The aim is the strain along a shortest lattice vector under uniaxial stress that brings the mean nearest-neighbour distance of TiSn2Se6 (single layer) to 2.6578 Å, within 0.0020 Å. Calculations with PBE in GPAW answer this. Computations were restricted to -3, -1.5, 0, +1.5 and +3 %.

We start at -1.5 %, which gives 2.6392 Å. As stretching a crystal usually moves its atoms apart and the result so far is too low, the search moves to 0 %, giving 2.6450 Å.

A linear estimate from the last two runs puts the target at about +3.3 %. The nearest setting available is +3 %, which gives 2.6634 Å. A straight line through the last two runs reaches the target at about +2.1 %. The nearest available setting, +1.5 %, gives 2.6564 Å. This is within tolerance of the target, and the search ends.